Which of 9 crystals that contain hydrogen has a density of states near the Fermi level of 0.473 states/eV per atom, within 0.010 states/eV per atom? This is answered by calculating the density of states near the Fermi level of one candidate at a time, with vdW-DF-cx in SIESTA 5.4.2.

The following table collects the volume per atom of the candidates, as found in earlier calculations.

| candidate | volume per atom (Å³) |
|---|---|
| LiCdH2 (P4/mmm) | 11.6 |
| Pb2PH (P3m1) | 23.6 |
| SbTe3H (R-3) | 26.1 |
| LuH2 (fluorite) | 10.2 |
| AsTe3H (R-3) | 23.9 |
| VH2 (fluorite) | 6.1 |
| PTe3H (R-3) | 22.6 |
| BaGa2H2 (P-3m1) | 17.1 |
| BaInH3 (cubic perovskite) | 15.8 |

The choice of candidates is guided by earlier results for crystals that contain hydrogen. In these, a larger volume per atom has mostly come with a higher density of states near the Fermi level.

BaInH3 is calculated first, with a result of 0.362 states/eV per atom. Too low, so the next choice is PTe3H, whose volume per atom is larger (22.6 Å³). The result is 0.482 states/eV per atom. It matches the target of 0.473 states/eV per atom, so the search ends here.